For Ga2AsP (Pmn2_1), the strain along [010] under uniaxial stress is sought at which the band gap equals 1.868 eV to within 0.008 eV. Each run uses HSE06@PBE in GPAW 26.7.0. The geometries were taken from an earlier relaxation with PBEsol. Calculations are available only at 0, +0.8, +1.6 and +2.4 %.

The search begins at 0 %, with a result of 1.957 eV. With the extreme setting already giving too high a value, only settings in one direction are left to test. Next is +1.6 %, with a result of 1.865 eV. At +1.6 % the value is 1.865 eV, which meets the target of 1.868 eV. The search took two runs. By interpolation, the setting for exactly 1.868 eV is about +1.548 %.